At which biaxial strain in the (0001) plane does the volume per atom of Si5GeSnC5 (R3) reach 12.506 Å³, within 0.050 Å³? Calculations with PBE in GPAW answer this. Runs are possible only at -2, -1, 0, +1 and +2 %.

At −1 %, the first run gives 12.716 Å³. It is known that stretching a crystal usually gives it more volume. With the current value too high, that points to −2 %, and the run there gives 12.489 Å³. The target of 12.506 Å³ is met within the tolerance, and the search is complete after two runs.